### Picking one of the crystals of space group C2/m that contain chlorine by its density

The task is to find, among 12 crystals of space group C2/m that contain chlorine, a crystal whose density is 2.67 g/cm³ to within 0.08 g/cm³. Each candidate is calculated in turn with optB88-vdW, using SIESTA. The following table shows the known mean atomic mass of all candidates.

| candidate | mean atomic mass (u) |
|---|---|
| Mg2ZnCl6 | 36.30 |
| InCuCl4 | 53.36 |
| LiBiCl4 | 59.62 |
| CuBiCl4 | 69.05 |
| AgBiCl4 | 76.44 |
| NbS2Cl2 | 45.59 |
| ZnCd2Cl6 | 55.88 |
| Ca2ZnCl6 | 39.80 |
| NbCl4 | 46.94 |
| ZnCu2Cl6 | 45.02 |
| ZrSnN2Cl2 | 51.47 |
| MnCl2 | 41.95 |

The choice of candidates is guided by earlier results for crystals of space group C2/m that contain chlorine, in which a higher mean atomic mass mostly comes with a higher density. The first candidate is NbCl4, and the calculation gives 3.17 g/cm³. The result lies above the target. Following the rule of thumb, we pick a crystal whose mean atomic mass is lower, namely Ca2ZnCl6 (39.80 u), and obtain 2.68 g/cm³. This crystal is therefore the one we were looking for, and the search ends here.